We look for the biaxial strain in the (001) plane that brings the volume per atom of Fe (bcc) to 12.06 Å³, within 0.02 Å³, using MEAM calculations in LAMMPS. The accessible settings are limited to 0, +1, +2 and +3 %.

First run: 0 %, giving 11.74 Å³. So far the value is too low, and stretching a crystal usually gives it more volume. Hence the next run uses +1 %. Result: 11.85 Å³. The last two runs give a linear estimate of about +2.9 %. At +3 %, the nearest available setting, the result is 12.07 Å³. This lies within the tolerance of the target, so no further run is needed. Total: three runs.